Candidates from 8 crystals of space group I4/mmm are calculated one by one with SCAN+rVV10 in VASP until one has a Fermi velocity of 1.33 ×10⁵ m/s within 0.10 ×10⁵ m/s. For all candidates, the mean atomic mass is known beforehand and listed below.

<table>
<tr><th>candidate</th><th>mean atomic mass (u)</th></tr>
<tr><td>Pt2Si</td><td>139</td></tr>
<tr><td>KN2</td><td>22</td></tr>
<tr><td>Pt2Rh</td><td>164</td></tr>
<tr><td>KO2</td><td>24</td></tr>
<tr><td>AuPt2</td><td>196</td></tr>
<tr><td>AgPt2</td><td>166</td></tr>
<tr><td>KC2</td><td>21</td></tr>
<tr><td>PdPt2</td><td>166</td></tr>
</table>

Previous results for crystals of space group I4/mmm link a higher mean atomic mass mostly to a higher Fermi velocity, and the choice is based on this.

1. Pt2Rh comes first and gives 4.08 ×10⁵ m/s.
2. This is too high, so a crystal with a lower mean atomic mass follows: Pt2Si (139 u), which gives 10.54 ×10⁵ m/s.
3. The result for Pt2Si moved away from the target, against the rule of thumb, so the mean atomic mass is not all that counts. The search continues. A lower mean atomic mass should lower the result, so KC2 (21 u) is calculated next, giving 1.10 ×10⁵ m/s.
4. From the last two results, a straight line suggests a mean atomic mass of about 24 u. KO2, with 24 u, is nearest among the rest and gives 1.30 ×10⁵ m/s.

This is the crystal sought, and the search ends.